**Al2PtRu (Heusler): distance to the site's neighbours controlled by share of Al replaced by Ga**

The aim was to find the share of Al replaced by Ga for which the distance to the site's neighbours of Al2PtRu (Heusler) equals 2.6006 Å within 0.0006 Å. All runs used r2SCAN in VASP 6.6.1. Calculations are available only at the following settings: 0, 6.25, 12.5 and 25 %.

An initial calculation at 6.25 % yields 2.6096 Å. This is too high, and since the direction of change is not yet known, a second run was made at 12.5 %. It gives 2.6100 Å. Since the last step increased the deviation, we turned to the other side, at 0 %, which gives 2.6008 Å. The tolerance is thus satisfied, and the search terminates after three runs.

For reference, all calculations are collected below in the sequence in which they were carried out.

| share replaced (%) | mean distance to neighbours (Å) |
|---|---|
| 6.25 | 2.6096 |
| 12.5 | 2.6100 |
| 0 | 2.6008 |